We want the pressure at which CaCu2Si2 (I4/mmm) has a change in volume per atom of -3.324 %. A deviation of up to 0.200 % is acceptable. The calculations use LDA in Quantum ESPRESSO. Only the settings 2, 4, 6 and 8 GPa are available for the calculations.

Step 1: run at 2 GPa. The value is -1.935 %. The first setting lies at the end of the range. Its value is too high. So the search continues on the one side that is left, with 4 GPa. This gives -3.359 %. The value matches the target within the tolerance. The search is complete after two runs. Interpolation between the calculated points gives about 3.95 GPa for exactly -3.324 %.